Let us find, among 9 crystals that contain rhenium, one whose formation energy is -0.878 eV/atom within 0.020 eV/atom. We calculate the candidates one by one with rev-vdW-DF2 in VASP.

From earlier calculations we already know the mean nearest-neighbour distance of every candidate:

| candidate | mean nearest-neighbour distance (Å) |
|---|---|
| Re4Te6SeS (P3m1) | 2.628 |
| TiReS4 (P-6m2) | 2.415 |
| ReSnS4 (P3m1) | 2.491 |
| TiReSe2S2 (P-6m2) | 2.479 |
| TiReSe2S2 (P3m1) | 2.452 |
| ReMoSe4 (P-6m2) | 2.537 |
| Re2TeSeS2 (P3m1) | 2.477 |
| ReWSe2S2 (P3m1) | 2.453 |
| ReWTe2S2 (P-6m2) | 2.570 |

For crystals that contain rhenium, earlier results show the mean nearest-neighbour distance and the formation energy mostly rising together, so a larger mean nearest-neighbour distance suggests a higher formation energy. That guides our choice.

We start with ReSnS4, which gives -0.333 eV/atom. Too high a result points to a smaller mean nearest-neighbour distance, and TiReS4, at 2.415 Å, is calculated next, yielding -0.881 eV/atom. That matches the target of -0.878 eV/atom, so the search ends with this crystal.